**Search among crystals of space group Pm that contain iodine for a target band gap**

Among 8 crystals of space group Pm that contain iodine, a band gap of 2.235 eV, within 0.020 eV, is sought. Each candidate is calculated in turn with r2SCAN in VASP 6.6.1.

Earlier calculations give the volume per atom for each candidate, as follows.

\begin{tabular}{lr}
\hline
candidate & volume per atom (Å³) \\
\hline
Cs4Pb4I9Br3 & 44.76 \\
Bi4Se4IBr3 & 32.73 \\
K2GeSnI6 & 43.82 \\
Bi4Se4I3Cl & 34.06 \\
Bi4Se4I3Br & 34.29 \\
Bi4Se4ICl3 & 31.68 \\
Bi4Se3SI4 & 34.55 \\
Bi4SeS3I4 & 33.40 \\
\hline
\end{tabular}

Among crystals of space group Pm that contain iodine, those with a larger volume per atom have mostly had a larger band gap in earlier results, and the search uses this.

First candidate: Bi4Se4ICl3. Its band gap comes out as 1.780 eV.

The value falls short of the target, so the next candidate has a larger volume per atom. Bi4Se3SI4, at 34.55 Å³, gives 1.894 eV.

The last two results, joined by a straight line, suggest a volume per atom of about 43.13 Å³. The nearest candidate still available is K2GeSnI6 at 43.82 Å³. It gives 2.230 eV.

This is within the tolerance, and the search stops at this crystal after three runs.